This search looked for the pressure that brought the lattice parameter c of MgHgTe2 (I-42d) to 13.02 Å, within 0.02 Å, using HSE06 calculations in the unnamed plane-wave code. Runs were possible only at 0, 1, 2 and 3 GPa.

At 0 GPa, the first result was 13.08 Å. The last value was too high. The next setting, 1 GPa, was taken from the side indicated by the fact that pressure usually shortens the lattice parameters, and the run gave 12.98 Å. The search ended without a match. Settings 0 GPa and 1 GPa are neighbours, and their results bracketed 13.02 Å, yet both fell outside the tolerance. 1 GPa came closest at 12.98 Å, and linear interpolation placed the target near 0.6 GPa.